This search looked for an electronic permittivity of 2.820, within 0.050, among 12 crystals that contain chlorine. The electronic permittivity was computed candidate by candidate with PBEsol in VASP.

The table below records the band gap of each candidate, taken from earlier calculations.

| candidate | structure | band gap (eV) |
|---|---|---|
| Cs2SnBr5Cl | I4mm | 1.347 |
| Li4BN2Cl | P4/mmm | 2.439 |
| K3BrCl2 | P-3m1 | 4.529 |
| RbKPtCl6 | F-43m | 1.748 |
| LiCl | rock salt | 6.369 |
| Rb3KCl4 | Pm-3m | 4.903 |
| LiCl | wurtzite | 5.850 |
| Na4HCl3 | Pm-3m | 4.091 |
| SrCl2 | P-62m | 4.649 |
| K4BrCl3 | Im-3m | 4.622 |
| Ba2AuClO2 | R-3m | 2.253 |
| PbBiClO2 | Cmcm | 1.926 |

For crystals that contain chlorine, earlier results indicated that the electronic permittivity was mostly lower when the band gap was larger. Candidates were picked on that basis.

1. For Li4BN2Cl, the first candidate, the result was 2.506.
2. The result lay below the target. The next candidate, PbBiClO2, had a smaller band gap (1.926 eV) and gave 5.968.
3. Linear estimate of the band gap at the target: about 2.392 eV. Nearest remaining candidate: Ba2AuClO2 (2.253 eV). Result: 3.787.

Across three runs, the closest result was 2.506, obtained for Li4BN2Cl. The search rule and these results indicated that the wanted crystal should have a band gap between 2.253 eV and 2.439 eV. None of the untried candidates fell between these values, so the search ended without a match.